## Control of the minimum direct gap of SnO2 (P4_2/nmc) by the pressure

For SnO2 (P4_2/nmc), we search for the pressure that gives a minimum direct gap of 1.11 eV, within 0.01 eV, using PBEsol as implemented in the unnamed plane-wave code. We compute this quantity only at -2, -1, 0, 0.3, 0.7, 1.5, 3, 5, 7.5 and 10 GPa.

Starting at 0 GPa, we obtain a value of 1.04 eV. A second run at 0.3 GPa gives 1.05 eV. It is needed because the first value is too low and one run does not show which way to move. A straight line through the last two runs reaches the target at about 2.10 GPa. The nearest available setting, 1.5 GPa, gives 1.10 eV. This run satisfies the tolerance and completes the search.